Find the share of As replaced by Sb that brings the volume per atom of Be2SiSnAs4 (I-4) to 26.09 Å³ within 0.30 Å³. Calculations use HSE06 in VASP. The runs are restricted to 0, 25, 50, 75 and 100 %, and no other settings are available.

We start at 0 % and obtain 20.39 Å³. Since the first run was already at an end of the range and came out too low, all remaining settings lie on one side. 50 % is next and gives 23.08 Å³.

Continuing in the same direction, at 75 % the result is 24.56 Å³. Right direction, but not far enough. The next run, at 100 %, gives 26.08 Å³. That is close enough to the target, so we stop here.

All the runs mentioned so far are given in the table below, in the order of calculation.

| share replaced (%) | volume per atom (Å³) |
|---|---|
| 0 | 20.39 |
| 50 | 23.08 |
| 75 | 24.56 |
| 100 | 26.08 |